# Matching a required mean nearest-neighbour distance within crystals that contain tin

The target is a mean nearest-neighbour distance of 3.3209 Å, with a tolerance of 0.0500 Å, among 11 crystals that contain tin. Each candidate is calculated separately with WC in Quantum ESPRESSO.

Every candidate has a known mean atomic mass, shown in the following table.

| candidate | structure | mean atomic mass (u) |
|---|---|---|
| TiGe2SnO6 | P4mm | 40.8 |
| SnSO | P2_13 | 55.6 |
| BaZr2SnO6 | Amm2 | 53.4 |
| HfSnO4 | P4/mmm | 60.2 |
| SnTe | CsCl type | 123.2 |
| LiAgSnSb2 | P-4m2 | 95.4 |
| ZrNi2Sn | Heusler | 81.8 |
| Hf2GeSn | R3m | 137.1 |
| SnP | rock salt | 74.8 |
| SnAs | rock salt | 96.8 |
| BaSn3 | Cu3Au type | 123.4 |

In earlier results for crystals that contain tin, the mean atomic mass and the mean nearest-neighbour distance mostly rise together. A higher mean atomic mass therefore points to a larger mean nearest-neighbour distance, and that guides the choice. First up is SnP. Its mean nearest-neighbour distance comes out at 2.7629 Å. Since the value falls short, a candidate with a higher mean atomic mass comes next. That is SnTe (123.2 u), which gives 3.3025 Å. The value is acceptably close to 3.3209 Å, which makes this crystal the answer.